The Debye temperature of CsCl (CsCl type) was to be brought to 165.45 K, within 2.00 K, by choosing the share of Cl replaced by I. Each run used PBEsol in VASP. Runs were possible only at 0, 25, 50, 75 and 100 %.

The search started at 50 %, which gave 136.40 K. Since the result was too low and the direction was not yet known, a run at 0 % was added. It returned 166.35 K. With 166.35 K at 0 %, the target of 165.45 K was reached after two runs.